We want to find the biaxial strain in the (110) plane at which Mg2ZnCdO4 (P4/mmm) has an in-plane stress of 4.240 GPa, give or take 0.500 GPa. The runs use MACE-MPA-0 in MACE. The set of settings that can be run is fixed to -2, -1, +1 and +2 %.

At -1 %, the first calculation comes out at -2.728 GPa. Running +2 % next gives 5.141 GPa. This setting was chosen because the value was too low and more stretching needs more tensile stress. Since the runs at -1 % and +2 % bracket the target, the next run is at +1 %, in between. The result is 2.613 GPa. The closest result is 5.141 GPa, from +2 %, but it is still outside the tolerance. The target 4.240 GPa lies between the results for the neighbouring settings +1 % and +2 %, and a linear estimate places it at about +1.6 %.